Of 11 crystals of space group C2/m, one is sought whose band gap is 0.31 eV, within 0.04 eV. Runs use r2SCAN+D3(BJ) in VASP 6.6.1, one candidate after another.

Earlier calculations give the mean nearest-neighbour distance of each candidate, as listed below.

| candidate | mean nearest-neighbour distance (Å) |
|---|---|
| TiSn2S6 | 2.50 |
| HfSn3Se2S6 | 2.58 |
| Ga2Se5 | 2.42 |
| Al2O3 | 1.78 |
| HfSn2S6 | 2.55 |
| AlSe | 2.45 |
| Zr2Hf3S10 | 2.54 |
| GeSnO3 | 1.93 |
| Hf4TiSe10 | 2.63 |
| ZrSn2S6 | 2.56 |
| Hf2TiS6 | 2.47 |

Earlier results suggest a rule for crystals of space group C2/m. Those with a larger mean nearest-neighbour distance mostly show a smaller band gap, and the next candidate is picked accordingly.

First candidate: ZrSn2S6. It gives 0.97 eV.

That is too high, so next comes a crystal with a larger mean nearest-neighbour distance: Hf4TiSe10, at 2.63 Å. It gives 0.34 eV.

This is the crystal that was looked for, so the search ends here.